Tuning the band gap of Zr3HfO8 (P-4m2) by strain along [110] under uniaxial stress

Aim: to find the strain along [110] under uniaxial stress at which the band gap of Zr3HfO8 (P-4m2) reaches 7.200 eV, within 0.010 eV. Method: GLLB-SC calculations in GPAW. The structures used here come from an earlier relaxation carried out with r2SCAN. The available settings are limited to 0, +0.8, +1.6 and +2.4 %, and each run uses one of these.

Run 1, at +2.4 %, gives 6.991 eV. Since the result at the extreme setting was already too low, the search continues on the one remaining side with +1.6 %, which gives 7.097 eV. Estimate (straight line through the last two runs): about +0.82 %. Next run at +0.8 %, nearest available. Result: 7.195 eV. This is within the tolerance, and the search ends.